Target: a formation energy of -1.455 eV/atom, within 0.060 eV/atom, among 12 crystals of space group R3m that contain chlorine. Each candidate is calculated in turn with PBEsol in VASP.

Known mean nearest-neighbour distance of the candidates, from previous calculations:

```
candidate,mean nearest-neighbour distance (Å)
NiAgSbCl,2.521
LaTlAsCl,2.955
CsLaAsCl,3.122
CuRh2N2Cl2,2.053
NaYBr2Cl2,2.812
CoAgAsCl,2.365
CsSe3Cl,2.667
K2TeBr3Cl3,2.828
CaSnNCl,2.474
ZnCdAsCl,2.502
Mg2SbCl,2.630
Mg2AsCl,2.531
```

Among crystals of space group R3m that contain chlorine, a larger mean nearest-neighbour distance has mostly gone with a lower formation energy in earlier results. The choice is guided by this.

For CaSnNCl, taken first, the formation energy is -1.081 eV/atom. Above target, so the next candidate has a larger mean nearest-neighbour distance: Mg2SbCl at 2.630 Å, giving -0.661 eV/atom. Against the rule of thumb, Mg2SbCl moved the result away from the target. Clearly the mean nearest-neighbour distance is not the only factor, and the search goes on. Since the last value exceeds the target, a candidate with a larger mean nearest-neighbour distance is chosen. LaTlAsCl (2.955 Å) gives -1.255 eV/atom. A straight line through the last two results puts the target at a mean nearest-neighbour distance of about 3.064 Å. Of those left, CsLaAsCl comes nearest (3.122 Å) and gives -1.487 eV/atom. This crystal is the one sought, and the search ends.